The aim is to find the biaxial strain in the (001) plane at which Fe3Ni2Pt (C2/m) attains a density of 10.814 g/cm³, to within 0.020 g/cm³. Calculations with PET-OMat-S in UPET 0.3.1 provide the answer. We restrict the runs to 0, +1, +2 and +3 %, and no intermediate settings are computed.

The search starts at 0 %, where the result is 10.932 g/cm³. The current result is too high, and stretching a crystal usually lowers its density. The next run therefore uses +1 % and yields 10.824 g/cm³. This meets the target of 10.814 g/cm³ within the tolerance, so no further runs are needed.